### Which of the crystals that contain gallium has the wanted band gap

Calculations with PBE+D3 in Quantum ESPRESSO are used to find which of 9 crystals that contain gallium reaches a band gap of 1.2 eV, within 0.1 eV. We go through the candidates one by one. The crystal structures were relaxed beforehand with PBE+D3(BJ), a different method from the one used for these values. The mean atomic mass of every candidate is known beforehand and is shown below.

| candidate | mean atomic mass (u) |
|---|---|
| Ga2TeSe (P-3m1) | 86.5 |
| GaS (R-3m) | 50.9 |
| GaB3P2N2 (Imm2) | 24.0 |
| Ga3InTe4 (P3m1) | 104.3 |
| GaInTeSe (P-6m2) | 97.8 |
| AlGa2B3Sb6 (P3m1) | 77.5 |
| AlGa3B4P4N4 (P-6m2) | 28.7 |
| Al2GaBN4 (Cm) | 23.8 |
| Ga2In2SeS3 (P3m1) | 68.0 |

Among crystals that contain gallium, a higher mean atomic mass has mostly gone with a smaller band gap in earlier results. This helps us decide which candidate to try.

We start the search with AlGa3B4P4N4 and obtain 0.2 eV. We are below the target, so the next crystal should have a lower mean atomic mass. Al2GaBN4 fits, with 23.8 u, and gives 3.0 eV. Following the straight line through the last two results leads to a mean atomic mass near 26.9 u. The best match left is GaB3P2N2, at 24.0 u. Its value is 1.3 eV. This crystal meets the target of 1.2 eV. The search took three runs.